In this search, the setting that changes is the biaxial strain in the (001) plane, and the goal is a strain normal to the plane of -0.138 % for W3O8 (Cmmm), within 0.010 %. All runs use AM05 in SIESTA 5.4.2. Only the following settings can be computed: -1.5, -0.75, +0.75 and +1.5 %.

At -0.75 %, the starting point, the result is 0.072 %. With the current result too high, physics offers a clear hint: a crystal that is stretched in a plane usually gets thinner across it. Following that hint, the search moves to +0.75 %, which gives -0.071 %. The last two points, joined by a straight line, suggest about +1.45 %. So the next run is at +1.5 %, the nearest setting, with a result of -0.139 %. That result lies within the tolerance, and the search ends here, after three runs.

Taken together, the runs described above look like this, listed in the order they were performed.

```
strain (%)  normal strain (%)
-0.75                   0.072
0.75                   -0.071
1.5                    -0.139
```